The task: find the biaxial strain in the (100) plane that gives Si2GeO6 (C222) a volume per atom of 14.67 Å³, within 0.03 Å³. We use SevenNet-l3i5 in SevenNet. Only the settings -1.2, 0, +1.2 and +2.4 % are available for a run, and the search stays within them.

The first run, at 0 %, gives 14.88 Å³.

At this point the value is too high. The next run uses -1.2 %, because stretching a crystal usually gives it more volume, and it gives 14.69 Å³. This meets the target of 14.67 Å³ within the tolerance, after two runs in total.